Among 11 selenium-doped crystals, we searched for one with a change in volume per atom of 4.2 %, within 0.2 %, calculating the change in volume per atom with MACE-MPA-0+D3(BJ) in MACE for one candidate at a time. Prior calculations supplied the distance to the site's neighbours for the candidates, which is tabulated as follows.

| candidate | crystal structure | defect | mean distance to neighbours (Å) |
|---|---|---|---|
| MoTeS | P-3m1 | Se-doped, cell of 24 atoms | 2.552 |
| Al3GaIn2N6 | P3m1 | Se-doped, cell of 36 atoms | 2.467 |
| LiCl | rock salt | Se-doped, cell of 54 atoms | 2.543 |
| Al2In4Sb5P | P3m1 | Se-doped, cell of 36 atoms | 2.697 |
| Al2AsP | R3m | Se-doped, cell of 52 atoms | 2.523 |
| Cs3RbI2Br2 | R-3m | Se-doped, cell of 32 atoms | 3.547 |
| Zn3P2 | P4_2/nmc | Se-doped, cell of 40 atoms | 2.464 |
| MgBr2 | CdI2 type | Se-doped, −0.5% biaxial strain in the (0001) plane, cell of 27 atoms | 2.559 |
| BiSb5Te6 | P3m1 | Se-doped, cell of 36 atoms | 2.836 |
| LiNbO3 | R3c | Se-doped, cell of 40 atoms | 2.451 |
| MgS | P6_3mc | Se-doped, cell of 48 atoms | 2.538 |

For selenium-doped crystals, earlier results indicated that the change in volume per atom was mostly smaller when the distance to the site's neighbours was larger. The choice of candidates followed this trend. We began with Se-doped BiSb5Te6, which gave -0.7 %. The result fell short of the target, so a candidate with a smaller distance to the site's neighbours was calculated next. For Se-doped LiNbO3, with 2.451 Å, the result was 4.0 %. The result met the target of 4.2 % within the tolerance, and this crystal was taken as the one sought.